## Tuning the lattice parameter c of AlGa2InSb4 (Pmm2) by share of Sb replaced by Ge

The task is to locate the share of Sb replaced by Ge for which the lattice parameter c of AlGa2InSb4 (Pmm2) equals 12.643 Å, with a tolerance of 0.007 Å. All runs use r2SCAN in VASP 6.6.1. Because the runs were restricted to 0, 6.25, 12.5 and 25 %, intermediate settings are not considered here.

The first run, at 12.5 %, gives 12.571 Å. The value is too low. Since one run alone does not indicate the direction, a second calculation follows at 0 %, yielding 12.509 Å.

A linear estimate based on the last two results gives about 27.0 %. At 25 %, the nearest available setting, the value is 12.646 Å. With this value inside the tolerance, no further runs are needed.